## Adjusting pressure to obtain a given density for SrHfAl2O6 (R32)

At which pressure does the density of SrHfAl2O6 (R32) come to 6.841 g/cm³, within 0.008 g/cm³? I settle this with r2SCAN calculations in the unnamed plane-wave code. The protocol allows runs at 0, 1.5, 3 and 4.5 GPa and at no other settings.

My first calculation is at 0 GPa, with a result of 6.789 g/cm³. So far the value is too low. It is known that pressure raises the density. I therefore choose 1.5 GPa as the next setting and obtain 6.841 g/cm³. That meets the target of 6.841 g/cm³ within the tolerance, and the search ends after two runs.